Goal: a lattice parameter a of 6.79 Å, with a tolerance of 0.04 Å. Candidates: 10 crystals of space group R3. Method: PBE+D3(BJ) in GPAW 26.7.0, one crystal per run.

Known in advance, the mean atomic mass of each candidate is listed below:

| candidate | mean atomic mass (u) |
|---|---|
| CrMoGe2Te6 | 106 |
| LuScCl6 | 54 |
| Hf3TeS5 | 91 |
| HfTaVSe6 | 98 |
| ScGaCl6 | 41 |
| TaSbH2S6 | 50 |
| TiPbBr6 | 92 |
| BiSbI6 | 137 |
| HfCdCl6 | 63 |
| CrWGe2Te6 | 115 |

For crystals of space group R3, a higher mean atomic mass has mostly come with a larger lattice parameter a in earlier results, and the choice uses this.

The first candidate is TaSbH2S6. Its lattice parameter a comes out as 5.90 Å. The last result is below the target, so the search moves to a higher mean atomic mass. CrMoGe2Te6, with 106 u, gives 6.90 Å. Joining the last two results by a straight line points to a mean atomic mass of roughly 100 u. HfTaVSe6 lies nearest with 98 u and yields 6.10 Å. The search ends without a match. Judging by the results so far and the rule behind the search, the wanted crystal should have a mean atomic mass between 98 u and 106 u. None of the untried candidates falls in that range. The closest result was that of CrMoGe2Te6, at 6.90 Å.